There are 10 crystals of space group P4/mmm to choose from. We look for one with an elastic constant C44 of 44.22 GPa, within 4.00 GPa. The elastic constant C44 is calculated with rigid-ion Morse in LAMMPS 22 Jul 2025, one candidate at a time.

We start from known values. The table shows the mean nearest-neighbour distance of each candidate, taken from earlier calculations.

\begin{tabular}{lr}
\hline
candidate & mean nearest-neighbour distance (Å) \\
\hline
BaCaSn2O6 & 2.191 \\
CaTi2ZnO6 & 2.073 \\
Ba2ZrGeO6 & 2.140 \\
BaSr2Ge3O9 & 2.078 \\
Sr3ZrTi2O9 & 2.137 \\
SrMgO2 & 2.409 \\
TiZn2SiO6 & 1.970 \\
Sr3Zr2SnO9 & 2.225 \\
MgCo3O4 & 2.121 \\
Sr3MgO4 & 2.355 \\
\hline
\end{tabular}

Earlier data on crystals of space group P4/mmm help here. In these, the elastic constant C44 is mostly lower where the mean nearest-neighbour distance is larger. This tells us which candidate to try.

1. We begin with MgCo3O4, which gives 106.45 GPa.
2. We are above the target. Next is SrMgO2, with a larger mean nearest-neighbour distance of 2.409 Å. Its result is 43.10 GPa.

The result is close enough to the target. This crystal is the answer.